# Selecting a crystal with a target lattice parameter a from crystals with the antifluorite structure

We searched 12 crystals with the antifluorite structure for a crystal whose lattice parameter a equals 5.602 Å to within 0.100 Å, calculating one candidate at a time with PBE+D3(BJ) in VASP 6.6.1. For all candidates, the mean atomic mass had been determined previously. The values are listed below.

| candidate | mean atomic mass (u) |
|---|---|
| Be2B | 10 |
| Mg2Sn | 56 |
| Li2O | 10 |
| Al2Pt | 83 |
| Rb2Te | 100 |
| Li2S | 15 |
| In2Au | 142 |
| Mg2Si | 26 |
| Li2Se | 31 |
| Be2C | 10 |
| Na2Te | 58 |
| Na2S | 26 |

Earlier results for crystals with the antifluorite structure had shown a tendency for those with a higher mean atomic mass to have a larger lattice parameter a as well, and the search made use of this.

The first candidate was Mg2Sn, for which the lattice parameter a came out as 6.707 Å. As the last result was too high, the search moved to a lower mean atomic mass and took Li2S (15 u), giving 5.565 Å. This value agreed with the target of 5.602 Å within the tolerance, and the crystal was taken as the one sought.